For Cd2HgF6 (Immm), the goal is a minimum direct gap of 1.968 eV, with a tolerance of 0.010 eV. The setting to vary is the biaxial strain in the (100) plane, and each run is an LDA calculation in SIESTA. The available runs cover -2, -1, 0, +1 and +2 % and nothing in between.

At 0 %, the first calculation yields 2.061 eV.

The value is above the target. One point gives no direction, so we try -2 % next and get 2.170 eV.

Treating the change between the last two runs as linear, we expect the target near +1.7 %. The run at +2 %, the nearest available, gives 1.974 eV.

This result falls inside the tolerance, and the search stops here.